We have 13 crystals of four elements. We want one with an elastic constant C11 of 44 GPa, give or take 10 GPa. Each candidate is calculated in turn with MACE-MPA-0 in MACE. The volume per atom of every candidate is known from earlier calculations. Here they are.

| candidate | volume per atom (Å³) |
|---|---|
| MnCoOsSi (F-43m) | 12.230 |
| GaInBi2O6 (P-3m1) | 15.293 |
| Cs4TiSnI12 (R-3m) | 47.527 |
| NaLi3TiSe4 (P-43m) | 26.530 |
| In2AgAuPd2 (P3m1) | 18.029 |
| Mg2Cd2SeS3 (P3m1) | 25.778 |
| LaYBe3As4 (P-6m2) | 23.383 |
| AlRuBi2O6 (R-3) | 12.063 |
| Ba3HfPb2O9 (P4/mmm) | 15.878 |
| Mg2CdSnS4 (P4/mmm) | 20.762 |
| AlFe6SnC2 (Fm-3m) | 11.100 |
| SrCaHf2O6 (Fm-3m) | 14.001 |
| AlCdNiCu (F-43m) | 14.321 |

The trend holds within crystals of four elements. Earlier results link a larger volume per atom to a lower elastic constant C11 in most cases. So the volume per atom guides the choice.

The first candidate is Mg2CdSnS4. Its elastic constant C11 comes out as 101 GPa.

We are above the target. We pick a crystal with a larger volume per atom. That is Mg2Cd2SeS3, with 25.778 Å³, and it gives 72 GPa.

Drawing a straight line through the last two results gives about 30.621 Å³ for the volume per atom. Of those left, NaLi3TiSe4 (26.530 Å³) is nearest: 44 GPa.

The target was 44 GPa. This crystal meets it, so the search stops here.